I look for a band gap of 7.0 eV, within 0.2 eV, among 9 crystals that contain potassium. The calculations are done with r2SCAN in VASP, one crystal at a time. For each candidate the volume per atom is already available from earlier calculations. I list them here.

```
candidate         structure  volume per atom (Å³)
KBr               NiAs type                 36.19
KCl               NiAs type                 31.14
KI              zinc blende                 62.38
KF                NiAs type                 18.79
KSrCl3     cubic perovskite                 35.81
K2Se           antifluorite                 37.69
KSc                   P2_13                 39.01
K2Br           antifluorite                 45.04
KI                NiAs type                 44.65
```

For crystals that contain potassium, I know from earlier results that the band gap mostly falls as the volume per atom rises. Where I need a smaller band gap, I pick a candidate whose volume per atom is larger. I start with KSc, whose band gap comes out at 0.0 eV. The value falls short, so I look for a smaller volume per atom and pick KF, at 18.79 Å³. Its result is 6.9 eV. This is close enough to the target of 7.0 eV, so I stop here with this crystal after two runs.